Which of 11 crystals of space group Pm that contain silicon has a mean nearest-neighbour distance of 2.41 Å, within 0.03 Å? The mean nearest-neighbour distance is calculated with PBEsol in VASP, one candidate at a time.

Candidates listed with their known mean atomic mass:

| candidate | mean atomic mass (u) |
|---|---|
| CoPt3Si3Ge | 100.13 |
| ZrHfPd2Si4 | 74.36 |
| Zr4Ni4Si3Ge | 63.05 |
| MgMnCu4Si2S8 | 40.38 |
| ZrTa2NbSi3Ge | 87.86 |
| PdPtIr2Si4 | 99.78 |
| Mg3Al2Si3N8 | 20.20 |
| Ni2Pt2Si3Ge | 83.05 |
| NbSi2GeO8 | 29.14 |
| Zr3TaSi3Ge | 76.44 |
| Ni2PdIrSi2Ge2 | 77.18 |

Earlier results for crystals of space group Pm that contain silicon show that those with a higher mean atomic mass mostly have a larger mean nearest-neighbour distance. This trend guides the choice of candidates, and it applies only to crystals of space group Pm that contain silicon.

The search begins with Ni2Pt2Si3Ge, whose mean nearest-neighbour distance comes out at 2.37 Å. Too low: the search moves to a higher mean atomic mass, choosing PdPtIr2Si4 (99.78 u). The result is 2.41 Å. The search stops here, since this crystal meets the target. Total: two runs.